This entry seeks the biaxial strain in the (0001) plane at which In5AsP4 (R3m) has an in-plane stress of 3.2 GPa. A deviation of 0.4 GPa is accepted. The runs use PBE+D3 in CP2K. Each run must use one of the settings -3, -1.5, +1.5 and +3 %.

At -3 % the result is -4.1 GPa. The value so far is too low. It is known that more stretching needs more tensile stress. The next setting is chosen on the side this points to. That setting is +1.5 %. It gives 1.8 GPa.

The last two runs define a straight line. It meets the target at about +2.6 %. At +3 %, the nearest setting, the value is 3.4 GPa. The tolerance is met. The search is complete after three runs.